# Determination of the pressure at which BaTi2PbO6 (Amm2) attains a target lattice parameter a

The question addressed was at which pressure the lattice parameter a of BaTi2PbO6 (Amm2) attains 7.8578 Å, within 0.0020 Å. It was answered by PET-OMat-S calculations performed with UPET. Only the settings 0, 3, 6 and 9 GPa can be used for the runs.

The starting point was 9 GPa, for which 7.8338 Å was found. So far the result is too low. It is known that pressure usually shortens the lattice parameters. Accordingly, 3 GPa is chosen as the next setting, and 7.8745 Å is obtained. A straight line through the last two runs reaches the target at about 5.5 GPa. The nearest available setting, 6 GPa, was used next and gave 7.8575 Å. The target of 7.8578 Å is thus met within the tolerance, and the search is ended after three runs.